The aim is to find the strain along [0001] under uniaxial stress at which Si7PbC8 (P3m1) has a band gap of 0.30 eV, to within 0.01 eV. The runs use LDA in PySCF 2.15.1. The geometries were taken from an earlier relaxation with PBE. The settings available for the runs are -3, -2, -1 and 0 %, and no others.

The first run, at 0 %, gives 0.17 eV. The value from the first run, made at the extreme setting, is too low. With only one direction left, we take -1 % next. The result is 0.29 eV. The result matches the target within the tolerance, so we stop here.